At which biaxial strain in the (0001) plane does the mean nearest-neighbour distance of ZnCu2SnO4 (P-3m1) reach 1.891 Å, within 0.001 Å? This is answered by calculations with rigid-ion Morse in LAMMPS. Calculations are available only at the following settings: -2.4, -1.6, -0.8 and 0 %.

The first run, at 0 %, gives 1.894 Å. So far the result is too high. It is known that stretching a crystal usually moves its atoms apart. The search therefore continues with -1.6 %, and the calculation returns 1.888 Å.

The last two runs, joined by a straight line, point to roughly -0.80 %. The closest setting that can be used is -0.8 %, and it yields 1.891 Å. The result lies close enough to the target of 1.891 Å, and the search stops after three runs.